The candidates are 9 crystals that contain magnesium, and the target is a band gap of 2.8 eV, within 0.2 eV. Calculations with PBE in CP2K treat them one at a time. The calculations rest on structures relaxed earlier with PBEsol.

The mean atomic mass of each candidate is already known and listed below.

```
candidate     structure  mean atomic mass (u)
Mg2CdWTe6          I4/m                 111.0
MgPdTe4          P2_1/c                 106.9
MgZnCd2F8          Immm                  38.9
MgCdTe2           I-42d                  98.0
ScAlMgO4            R3m                  22.9
MgCd2HgSe2S2         Pm                  84.0
SrMg2CO            P3m1                  32.8
Mg2CdWTe6         Fm-3m                 111.0
MgH2SO5            C2/c                  15.4
```

The choice is guided by earlier results for crystals that contain magnesium: in these, a higher mean atomic mass mostly comes with a smaller band gap.

ScAlMgO4 comes first and gives 4.4 eV. A value that is too high calls for a higher mean atomic mass, so MgZnCd2F8, whose mean atomic mass is 38.9 u, is calculated next, giving 3.5 eV. This is too high, so a crystal with a higher mean atomic mass is next: MgCd2HgSe2S2, with 84.0 u. It gives 0.7 eV. At this point the search is closed without a result. Its guiding rule and the values obtained so far require mean atomic mass between 38.9 u and 84.0 u. The untried candidates all lie outside this window. The nearest computed value was MgZnCd2F8's, at 3.5 eV.